### Searching crystals of three elements for a chosen Young's modulus

This search goes through 13 crystals of three elements to find a Young's modulus of 254.2 GPa, within 8.0 GPa. One candidate is calculated at a time, using PBE in the unnamed plane-wave code.

The formation energy of each candidate is known from earlier calculations:

```
candidate         formation energy (eV/atom)
In6BiSb5 (P-4m2)                      -0.099
MgGeN2 (R3m)                          -0.336
InPO4 (Cmmm)                          -1.479
Ge3Sn3As8 (R3)                         0.145
CuAg2Mo2 (I4mm)                        0.400
ZnHg2S3 (Imm2)                        -0.361
TiSiC2 (P-4m2)                        -0.074
Cd3Ni3Au2 (Pmmm)                       0.004
Zn2NiO3 (P-3m1)                       -1.029
TiVSi2 (Pmmm)                         -0.414
Be3CoO4 (I-42m)                       -2.105
Al2NiRu (P4/mmm)                      -0.691
ZnSiO3 (Ibam)                         -2.224
```

Among crystals of three elements, a higher formation energy mostly goes with a lower Young's modulus, according to earlier results. The search uses this as a guide.

For a start, TiSiC2 is taken. Its Young's modulus is 166.1 GPa.

The value lies below the target, so the next candidate needs a lower formation energy. Al2NiRu, with -0.691 eV/atom, gives 254.3 GPa.

Al2NiRu gives 254.3 GPa, which meets the target. The search needed two runs.